The task was to identify which of 13 crystals that contain sulfur has a minimum direct gap of 1.56 eV within 0.08 eV. The minimum direct gap was computed successively for individual candidates with LDA in GPAW. Structural relaxation had been carried out beforehand using r2SCAN.

The mean atomic mass of each candidate is already known and is listed below.

| candidate | mean atomic mass (u) |
|---|---|
| Mg3HgTe2S2 (P3m1) | 74.10 |
| Cd4TeSeS2 (Cm) | 90.04 |
| PbS (rock salt) | 119.63 |
| Ca2TeS (R-3m) | 59.95 |
| Sn4Se5S3 (Cm) | 80.49 |
| Ag3AsS3 (R3c) | 70.67 |
| AgGaS2 (I-42d) | 60.43 |
| KSbS2 (C2/c) | 56.24 |
| Sr2SnS4 (Ama2) | 60.31 |
| AlAg2BS4 (I-4) | 47.72 |
| SiS2 (C222_1) | 30.74 |
| ZnCd5SeS5 (Cm) | 72.23 |
| MgZn2Se2S (Imm2) | 57.51 |

The choice of candidates was guided by earlier results for crystals that contain sulfur, in which a higher mean atomic mass mostly goes with a smaller minimum direct gap.

We began with Cd4TeSeS2, for which the minimum direct gap is 0.22 eV. With the value below the target, the search moved to KSbS2, a crystal with a lower mean atomic mass (56.24 u), which gives 1.53 eV. As this value matches the target within the tolerance, the search ends with this crystal, after two runs in total.